The question here is at which share of La replaced by Pb the bulk modulus of LaS (rock salt) reaches 55.98 GPa, within 1.00 GPa. It is answered with PET-OMAD-S calculations in UPET. Calculations for this entry are available only at 0, 25, 50, 75 and 100 %.

A first calculation at 0 % returns 101.59 GPa. Too high at the extreme setting, so the next run moves inward. At 50 % the result is 74.74 GPa.

A linear estimate from the last two results puts the target near 85 %, so the next run is at 75 %, the closest setting available, and gives 59.52 GPa. Still short of the target after a step in the right direction, the next run goes on to 100 % and gives 53.18 GPa. No available setting reaches the target of 55.98 GPa within the tolerance. It falls between the results of the neighbours 75 % and 100 %, of which 100 %, with 53.18 GPa, is the closer. Joining the two results with a straight line puts the target at approximately 89 %.